Searching crystals of space group Pm for a target effective electron mass

The question here is which of 13 crystals of space group Pm has an effective electron mass of 0.430 mₑ, within 0.020 mₑ. We calculate the effective electron mass for one candidate at a time, using r2SCAN+D3(BJ) in GPAW.

The table below gives the minimum direct gap for each candidate, taken from earlier calculations.

| candidate | minimum direct gap (eV) |
|---|---|
| W2Mo2Te5S3 | 0.9 |
| GaIn3Te4 | 0.6 |
| GaIn3TeSe3 | 0.7 |
| In8Se7S | 0.9 |
| Ga8Te3Se3S2 | 1.1 |
| Mo2SeS3 | 1.6 |
| ZnSn5O6 | 1.9 |
| HfPtSe2S2 | 1.0 |
| ZrPtSe2S2 | 0.9 |
| Al8Te3Se3S2 | 1.3 |
| Sb4Se3S3 | 1.2 |
| ZrHfSn2S8 | 1.6 |
| In8Te3Se3S2 | 0.7 |

Earlier results for crystals of space group Pm show that those with a larger minimum direct gap mostly also have a larger effective electron mass. We used this to guide the choice of candidates. The search begins with ZrPtSe2S2. Its effective electron mass is 0.393 mₑ. To bring the value up, we take HfPtSe2S2, which has a larger minimum direct gap (1.0 eV). This gives 0.423 mₑ. This is within the tolerance of the target value, so this crystal is the one we wanted and no further candidates need to be checked.